## Finding the pressure at which ZrN (rock salt) reaches a target lattice parameter a

At which pressure the lattice parameter a of ZrN (rock salt) comes to 4.525 Å, within 0.003 Å, is settled here by calculations with PBEsol in the unnamed code. Only the settings 0, 2.5, 5, 7.5 and 10 GPa were available for the runs.

At 7.5 GPa, the first run yields 4.513 Å. It is known that pressure usually shortens the lattice parameters. With the present value too low, the next run therefore uses 2.5 GPa, which yields 4.539 Å. According to a linear estimate from the last two runs, the target lies near 5.2 GPa. The closest available setting, 5 GPa, gives 4.525 Å. With this value inside the tolerance, the search is complete after three runs.